Out of 12 crystals of two elements, which one has a minimum direct gap of 1.2 eV, within 0.1 eV? We calculate minimum direct gap one candidate at a time with PBE in CP2K.

Let's start from what we have: the formation energy of every candidate, known from earlier calculations.

| candidate | structure | formation energy (eV/atom) |
|---|---|---|
| Si3Ge2 | C2/m | 0.014 |
| TiO2 | Pbca | -3.023 |
| SnO2 | P6_422 | -1.031 |
| MgO | zinc blende | -2.432 |
| TiO2 | P2_1/c | -2.989 |
| SiO2 | P1 | -2.675 |
| Li2As3 | C2/m | -0.265 |
| Si7Ge3 | Imm2 | 0.028 |
| TiO2 | I4_1/amd | -3.033 |
| TiO2 | P4_2/nmc | -2.909 |
| ZnS | wurtzite | -0.811 |
| ZrO2 | P4_2/nmc | -3.401 |

For crystals of two elements, a higher formation energy has mostly gone with a smaller minimum direct gap in earlier results, so that's a useful guide here.

We start with MgO, and its minimum direct gap comes out at 3.1 eV. Since the result is above the target, we pick ZnS with its higher formation energy of -0.811 eV/atom. That gives 2.0 eV. The value being too high, the search turns to Li2As3, which has a higher formation energy (-0.265 eV/atom). Its calculated value is 0.5 eV. Think of it as a window on formation energy, from -0.811 eV/atom up to -0.265 eV/atom. The results so far, together with the rule behind the search, say the crystal for 1.2 eV belongs in there. No candidate we still have untried is inside the window. Li2As3 is the closest, with 0.5 eV.